Calculations with LAK in VASP 6.6.1 are used to locate the strain along [11-20] under uniaxial stress at which the Fermi velocity of Ru (hcp) reaches 6.33 ×10⁵ m/s to within 0.01 ×10⁵ m/s. Runs are limited to -1.5, -0.75, 0, +0.75 and +1.5 %, and no intermediate settings are available.

At 0 %, the starting point, the result is 6.39 ×10⁵ m/s. As the result is too high and the direction of change is not yet known, a second calculation follows at +1.5 %. It yields 6.33 ×10⁵ m/s. The target value is thus reached within the tolerance, and the search ends at this point.